Which pressure brings KLuS2 (R-3m) to the desired density

The question was at which pressure the density of KLuS2 (R-3m) comes to 4.794 g/cm³, within 0.010 g/cm³. I answered it by calculations with MACE-MPA-0 in MACE 0.3.16. As it stands, we can compute results at 0, 0.5, 1 and 2 GPa and at no other settings.

I began at 0.5 GPa, which gave 4.654 g/cm³. With the result too low, I relied on the fact that pressure raises the density. That points towards 2 GPa, which gave 4.796 g/cm³. With this result the target is met within the tolerance, after two runs. Interpolating between the runs, exactly 4.794 g/cm³ would be reached at about 1.979 GPa.